This study searches for the biaxial strain in the (001) plane that brings the density of Ga7SbAs6 (I-4m2) to 5.40 g/cm³, to within 0.01 g/cm³, using PBEsol calculations in VASP. Runs can be performed at -1.6, -0.8, 0, +0.8 and +1.6 %, and at no settings in between.

At 0 %, the first calculation gives a value of 5.35 g/cm³.

At this point the result is too low. It is known that stretching a crystal usually lowers its density. This points the search toward −1.6 %, where the value is 5.45 g/cm³.

According to a straight line through the previous two runs, the target lies at about −0.80 %. At −0.8 %, the setting closest to this, the calculation gives 5.40 g/cm³.

Since this falls within the tolerance, the search is finished.